The aim is to find the pressure at which Pb (fcc) has a Poisson's ratio of 0.386 to within 0.001. Each run is a PBEsol calculation in VASP 6.6.1. Runs are restricted to 0, 1, 2 and 4 GPa, with no intermediate settings possible.

Starting from 0 GPa gives 0.380.

At the end of the range, the first run fell short of the target. That leaves the settings on one side only. With 2 GPa, the result is 0.385. The tolerance is met, and the search concludes.